The search described below seeks the biaxial strain in the (0001) plane at which Si3Ge (R3m) has a volume per atom of 21.8 Å³, within 0.1 Å³, with every run done with PBE in GPAW. Runs are available at -3, -1.5, 0, +1.5 and +3 % and at no other settings, which means the setting in question can only be one of these.

The first run, at -1.5 %, gives 20.8 Å³. It is known that stretching a crystal usually gives it more volume. With the current value too low, this pointed the search toward +1.5 %, and the run there gave 21.8 Å³. Since the value is within the tolerance, the search ends at this run, having used two runs in total.